At which biaxial strain in the (100) plane does the in-plane stress of LiAgBrCl (P4/mmm) reach 0.6 GPa, within 0.1 GPa? Calculations with PBE in VASP 6.6.1 are used to find out. Calculations are available only at -2.4, -1.2, +1.2 and +2.4 %.

The first run, at −1.2 %, gives −0.6 GPa. So far the result is too low. It is known that more stretching needs more tensile stress. The search therefore moves to +2.4 %, which gives 1.2 GPa. A straight line through the last two runs reaches the target at about +1.2 %. The nearest available setting is +1.2 %, which gives 0.6 GPa. The search ends here, after three runs. The result is within the tolerance.